### Finding the thickness of a film with (110) faces that gives ZnTe (zinc blende) its wanted ionisation energy

The task: find the thickness of a film with (110) faces that gives ZnTe (zinc blende) an ionisation energy of 5.403 eV, within 0.006 eV. We use r2SCAN in VASP. The available runs use 4.3, 8.6, 12.8 and 17.1 Å, and nothing lies in between.

The first run, at 12.8 Å, gives 5.414 eV. We need a second point, because the value is too high and one run does not show the way. At 17.1 Å we get 5.399 eV. The search ends here, since the result matches 5.403 eV within the tolerance.